# Screening crystals of four elements by effective electron mass: a guide for beginners

In this example we have 9 crystals of four elements and want to find one whose effective electron mass is 0.66 mₑ, within 0.02 mₑ. The effective electron mass is calculated for one candidate at a time, using PBEsol in GPAW. For each candidate we also know the band gap from previous calculations. These values are collected in the following table.

| candidate | structure | band gap (eV) |
|---|---|---|
| Sc2AlInSe6 | R3 | 0.7 |
| SrAlGeH | P3m1 | 0.5 |
| ScAl2In3N6 | P3m1 | 0.8 |
| CsRbK2Se6 | Cm | 0.7 |
| Mg3ZnSeS3 | Pmm2 | 2.5 |
| LiAgB2H8 | P3m1 | 3.5 |
| ZrHf2SiO8 | I-4m2 | 4.2 |
| CaZrAl2O6 | R32 | 3.7 |
| Rb2LuAgI6 | Fm-3m | 2.0 |

To choose among the candidates, we rely on earlier results for crystals of four elements. In those, a larger band gap has mostly been accompanied by a larger effective electron mass.

We begin with CaZrAl2O6, whose effective electron mass comes out as 1.78 mₑ. To bring the value down toward the target, we pick a crystal with a smaller band gap, namely SrAlGeH with 0.5 eV. It yields 0.22 mₑ. To bring the value up toward the target, we pick a crystal with a larger band gap, namely Rb2LuAgI6 with 2.0 eV. It yields 0.22 mₑ. That falls short of the target, so we move to a larger band gap and calculate LiAgB2H8 (3.5 eV). The result is 0.67 mₑ. Since this result falls within the tolerance, we have found the crystal that matches 0.66 mₑ, after four runs.